The target is an in-plane stress of 6.15 GPa ± 1.00 GPa for Ir (hcp). The biaxial strain in the (0001) plane is varied, and each setting is evaluated with r2SCAN in VASP. Only the settings -2, -1, +1 and +2 % can be used for the runs.

An initial calculation at -2 % resulted in -14.32 GPa.

Because more stretching needs more tensile stress, a result that is too low indicates on which side the next setting lies. +1 % was therefore run, giving 6.25 GPa.

With this result inside the tolerance, the search was concluded after two runs.